VAlAs2I2 (Cm): setting the density of states near the Fermi level by strain along [010] under uniaxial stress

The task is to find the strain along [010] under uniaxial stress at which the density of states near the Fermi level of VAlAs2I2 (Cm) reaches 0.44 states/eV per atom, within 0.01 states/eV per atom. We answer this with PBE+D3(BJ) calculations in VASP. The settings we are able to run are -4.5, -3, -1.5 and 0 %, and no others.

The first run, at 0 %, gives 0.30 states/eV per atom.
The first run, at the outermost setting, gave a value that is too low. With that, the search can only move in one direction. Next comes -3 %, with a result of 0.38 states/eV per atom.
Drawing a straight line through the last two results, the target lies near -5.2 %. The nearest available setting, -4.5 %, gives 0.44 states/eV per atom.
That is close enough to 0.44 states/eV per atom, and the search ends after three runs.